**Biaxial strain in the (0001) plane needed for a chosen strain normal to the plane in Hf9W4S (P6_3/mmc)**

We look for the biaxial strain in the (0001) plane at which Hf9W4S (P6_3/mmc) has a strain normal to the plane of 2.46 %, within 0.20 %. The runs use MACE-MPA-0 in MACE. The search is limited to -2, -1, +1 and +2 %. Runs at other settings are not possible.

We start at +2 %. The result is -2.04 %.

The current value is too low, and a crystal that is stretched in a plane usually gets thinner across it. We therefore try +1 % and get -1.07 %.

The linear estimate is about -2.6 %. We use -2 %, the nearest setting, and obtain 2.49 %.

The value is close enough. The search ends after three runs.